Tuning the volume per atom of ZrTe (NiAs type) by share of Te replaced by Se

This entry determines, by PBEsol calculations in the unnamed plane-wave code, the share of Te replaced by Se at which ZrTe (NiAs type) attains a volume per atom of 19.657 Å³ within 0.100 Å³. Calculations can be done at 0, 33.3, 50, 83.3 and 100 % and at no other settings.

The run at 100 % comes first and gives 19.264 Å³. The first run used a setting at one end of the available range, and its result was too low. Only the settings on one side of it are left, so I run 83.3 % next. It gives 19.934 Å³. No available setting meets the target. The neighbouring settings 83.3 % and 100 % give results on either side of 19.657 Å³, and neither is close enough. I report 83.3 % as the closest, with 19.934 Å³, and estimate by linear interpolation that the target would be reached at about 90 %.